**Picking from sulfur-doped crystals by change in volume per atom**

Target change in volume per atom: 2.120 %, within 0.300 %. Candidates: 11 sulfur-doped crystals. Calculated one by one, SevenNet-l3i5+D3(BJ), SevenNet.

Below is the distance to the site's neighbours for every candidate, taken from earlier calculations.

```
candidate	crystal structure	defect	mean distance to neighbours (Å)
LiHF2	R-3m	S-doped, cell of 32 atoms	1.3494
BaGa4Se7	Pc	S-doped, cell of 24 atoms	2.3608
Li3Bi	Fm-3m	S-doped, cell of 32 atoms	2.6200
NaAgBr2	R-3m	S-doped, cell of 28 atoms	2.6803
Bi2SeO2	I4/mmm	S-doped, cell of 25 atoms	3.5154
Al2GaF9	Cmmm	S-doped, cell of 24 atoms	2.2298
Si2N2O	Cmc2_1	S-doped, cell of 30 atoms	2.1485
Ga4In3As2P5	Cm	S-doped, cell of 28 atoms	2.5169
Si5GeN8	Pm	S-doped, cell of 42 atoms	2.1200
BaIF	P4/nmm	S-doped, cell of 24 atoms	3.9164
AlGaSbP	R3m	S-doped, cell of 28 atoms	2.4724
```

Among sulfur-doped crystals, earlier results link a larger distance to the site's neighbours to a smaller change in volume per atom in most cases. The choice follows this.

Began with S-doped BaIF, which gives -0.807 %. This is below the target, so a crystal with a smaller distance to the site's neighbours is next: S-doped NaAgBr2, with 2.6803 Å. It gives -1.778 %. S-doped NaAgBr2 breaks the trend. Cannot rely on distance to the site's neighbours alone. Search goes on. Under target, so smaller distance to the site's neighbours next. Candidate S-doped Si5GeN8, distance to the site's neighbours 2.1200 Å. Result: 2.322 %. This is the crystal we were looking for. The search ends.